Tuning the share of Na replaced by K to reach a chosen Debye temperature for NaBr (rock salt)

The exercise asked at which share of Na replaced by K the Debye temperature of NaBr (rock salt) reached 188.17 K, within 2.00 K. Calculations with PBEsol in VASP 6.6.1 were used to answer it. The available settings were 0, 25, 50, 75 and 100 %, and no calculations were made between or beyond them.

We began at 25 % and obtained 198.92 K.
The value was too high. Since one run could not tell us the direction, we tried 0 % next and obtained 218.93 K.
Drawing a straight line through the last two results, we estimated the target at about 38 %. We ran at 50 %, the nearest available setting, and obtained 188.16 K.
The value was within the tolerance of the target, which ended the search.